## Locating the pressure that yields a desired volume per atom for Sr2TiNbO6 (P4/mmm)

This section locates the pressure at which the calculated volume per atom of Sr2TiNbO6 (P4/mmm) equals 12.84 Å³, within 0.03 Å³. All runs use MACE-MPA-0 in MACE. Calculations are available only at 0, 2, 4 and 8 GPa.

At 0 GPa, the initial calculation yields 12.99 Å³.

2 GPa is chosen next because the value is too high and pressure lowers the volume per atom. This run gives 12.84 Å³.

No further adjustment is required, as this result meets the tolerance.